This search concerns WMo3Te4S4 (Pm): which biaxial strain in the (001) plane brings its effective hole mass to 2.06 mₑ, within 0.06 mₑ? Each run is a calculation with MS2 in GPAW. The structures used were those relaxed previously with rev-vdW-DF2, a separate method. Calculations are possible at -3, 0, +1.5 and +3 % and at no other settings.

The search begins at 0 %, with a result of 1.26 mₑ. Since the result lies below the target and the direction is not yet known, a second run is made at +1.5 %, giving 1.04 mₑ. The last step went the wrong way, so the next run is at -3 %, on the other side. It gives 2.10 mₑ. This is within the tolerance, and the search ends here.